The goal is a volume per atom of 26.60 Å³ for In4CdP4S (R3m), with a tolerance of 0.07 Å³. We vary the biaxial strain in the (0001) plane and calculate each case with PET-OMat-S in UPET. Only a fixed set of settings can be run: -1, 0, +1 and +2 %.

A first calculation at +2 % gives 27.19 Å³. Here the result is too high. Since stretching a crystal usually gives it more volume, we can tell where to look rather than guess. The next run uses +1 %, and it yields 26.80 Å³. We moved in the right direction, but not far enough. So we continue to 0 %, which gives 26.44 Å³. No available setting meets the target. Between the neighbours 0 % and +1 % the result crosses 26.60 Å³, but both miss it by more than the tolerance. The nearer one is 0 %, which gives 26.44 Å³. Drawing a straight line between them, we would expect the target at about +0.4 %.